Pressure needed for a given lattice parameter a in Cd (hcp)

Runs with PBEsol in GPAW are used to find the pressure at which Cd (hcp) reaches a lattice parameter a of 2.918 Å. A deviation of up to 0.003 Å is accepted. Calculations can be done for 0, 2, 4 and 6 GPa and for no other setting.

The search begins with a run at 6 GPa, which gives 2.902 Å.

So far the result is too low. Since pressure usually shortens the lattice parameters, the next run uses 2 GPa. The result is 2.938 Å.

A linear estimate from the last two runs points to about 4.2 GPa. We run at 4 GPa, the closest setting available. The result is 2.919 Å.

The result lies within the tolerance. No further runs are needed.

The table below lists all runs in the order they were made.

| pressure (GPa) | a (Å) |
|---|---|
| 6 | 2.902 |
| 2 | 2.938 |
| 4 | 2.919 |